We look for the biaxial strain in the (110) plane at which CsAu (CsCl type) has a Poisson's ratio of 0.2819, within 0.0020. The runs use PBEsol in Quantum ESPRESSO. The available settings are -2.4, -1.2, 0, +1.2 and +2.4 %. No other settings can be run.

A first calculation at +1.2 % returns 0.2609.
The value is too low, but the direction is not yet known. A second run at -1.2 % gives 0.2809.
That is close enough to 0.2819. The search stops after two runs.